The question here is at which share of Se replaced by Cl the lattice parameter a of Mg2CdSnSe4 (P4/mmm) reaches 4.1309 Å, within 0.0030 Å, and we answer it with PET-OMat-S calculations in UPET. We're limited here, because the only settings available for a run are 0, 6.25, 12.5 and 25 %.

Beginning at 0 %, the result is 4.0678 Å. An extreme setting was tried first, and its value is too low. The search therefore moves to the remaining side, starting with 12.5 %, which yields 4.0938 Å. From the last two runs, a straight line suggests about 30.3 %. So 25 % is next, being the nearest we have, and it comes out at 4.1310 Å. That is close enough, and with three runs made the search is finished.